Finding a suitable change in volume per atom among chlorine-doped crystals

Among 10 chlorine-doped crystals, the aim was to find one with a change in volume per atom of 4.59 %, within 0.30 %. Each candidate was calculated separately with PBEsol in Quantum ESPRESSO 7.5. For each candidate, the distance to the site's neighbours was known from earlier calculations. The values were as follows.

```json
[
  {"candidate": "HfSO", "crystal structure": "P2_13", "defect": "Cl-doped, cell of 24 atoms", "mean distance to neighbours (Å)": 2.432},
  {"candidate": "Zn3Hg3Se2S4", "crystal structure": "P3m1", "defect": "Cl-doped, cell of 36 atoms", "mean distance to neighbours (Å)": 2.858},
  {"candidate": "Ca3PbO", "crystal structure": "Pm-3m", "defect": "Cl-doped, cell of 35 atoms", "mean distance to neighbours (Å)": 2.650},
  {"candidate": "BaBrF", "crystal structure": "P4/nmm", "defect": "Cl-doped, cell of 24 atoms", "mean distance to neighbours (Å)": 3.351},
  {"candidate": "MnB2", "crystal structure": "P6/mmm", "defect": "Cl-doped, cell of 24 atoms", "mean distance to neighbours (Å)": 2.305},
  {"candidate": "CdSe", "crystal structure": "wurtzite", "defect": "Cl-doped, cell of 36 atoms", "mean distance to neighbours (Å)": 2.805},
  {"candidate": "K2TaNbO6", "crystal structure": "P4/mmm", "defect": "Cl-doped, cell of 30 atoms", "mean distance to neighbours (Å)": 2.417},
  {"candidate": "BiSbO4", "crystal structure": "Cmmm", "defect": "Cl-doped, cell of 24 atoms", "mean distance to neighbours (Å)": 2.528},
  {"candidate": "InCuO2", "crystal structure": "R-3m", "defect": "Cl-doped, cell of 28 atoms", "mean distance to neighbours (Å)": 2.024},
  {"candidate": "K2O", "crystal structure": "antifluorite", "defect": "Cl-doped, cell of 24 atoms", "mean distance to neighbours (Å)": 3.080}
]
```

Earlier results for chlorine-doped crystals showed that those with a larger distance to the site's neighbours mostly had a smaller change in volume per atom, and this was used to guide the choice of candidates.

For the first candidate, Cl-doped Zn3Hg3Se2S4, the change in volume per atom was 0.86 %. Because the result was too low, the search turned to a smaller distance to the site's neighbours. Cl-doped HfSO, with a distance to the site's neighbours of 2.432 Å, gave 4.71 %. This identified the crystal that had been sought, so no more candidates were checked.